# Selecting from cadmium-doped crystals by change in volume per atom

Which of 12 cadmium-doped crystals has a change in volume per atom of 1.143 %, within 0.080 %? We calculate the change in volume per atom for one candidate at a time, with PBEsol in the unnamed plane-wave code. The table below shows the distance to the site's neighbours for each candidate, taken from earlier calculations.

\begin{tabular}{lrrr}
\hline
candidate & crystal structure & defect & mean distance to neighbours (Å) \\
\hline
CuAgHgGeTe4 & I-4 & Cd-doped, cell of 40 atoms & 2.83 \\
Ti2ZnPd & P4/mmm & Cd-doped, −1\% biaxial strain in the (001) plane, cell of 32 atoms & 2.89 \\
Sc2O3 & C2/m & Cd-doped, cell of 45 atoms & 2.26 \\
TiAu2 & I4/mmm & Cd-doped, cell of 27 atoms & 2.83 \\
MgGaInO4 & R3m & Cd-doped, cell of 28 atoms & 2.26 \\
ZrAg5 & P4/mmm & Cd-doped, cell of 24 atoms & 2.96 \\
Ta2O5 & C2/c & Cd-doped, cell of 28 atoms & 2.17 \\
Cu8AgN3 & Cmmm & Cd-doped, cell of 24 atoms & 2.67 \\
Al6Sb3AsP2 & Pmm2 & Cd-doped, cell of 48 atoms & 2.73 \\
AlGa2InO6 & Cm & Cd-doped, cell of 30 atoms & 2.11 \\
Zn3P2 & P4\_2/nmc & Cd-doped, cell of 40 atoms & 2.58 \\
BaAl2O4 & P6\_322 & Cd-doped, cell of 42 atoms & 2.09 \\
\hline
\end{tabular}

Earlier data on cadmium-doped crystals show a trend. Those with a larger distance to the site's neighbours mostly have a smaller change in volume per atom. We let this trend guide the search.

We start with Cd-doped Ta2O5. The result is 2.361 %.

The result lies above the target. The next candidate needs a larger distance to the site's neighbours. We take Cd-doped Cu8AgN3 (2.67 Å) and get 1.090 %.

This is the crystal we are looking for, so the search ends.